**Search for the strain along [100] under uniaxial stress that gives SiO2 (rutile) the wanted volume per atom**

The aim is to find the strain along [100] under uniaxial stress at which SiO2 (rutile) has a volume per atom of 7.808 Å³ (within 0.006 Å³), using PET-MAD-S 1.6 calculations carried out with UPET. Runs are restricted to -0.75, 0, +0.75 and +1.5 %.

At 0 %, the initial value is 7.795 Å³. Given that stretching a crystal usually gives it more volume, and that the value so far is too low, the next setting is +1.5 %. It gives 7.852 Å³. As 0 % and +1.5 % give results on either side of the target, the search continues at +0.75 %, which lies between them. The value there is 7.824 Å³. For the neighbouring settings 0 % and +0.75 %, the results lie on either side of 7.808 Å³, yet neither is close enough. The search therefore ends without a match. The nearest result, 7.795 Å³, belongs to 0 %, and a linear estimate puts the target at about +0.34 %.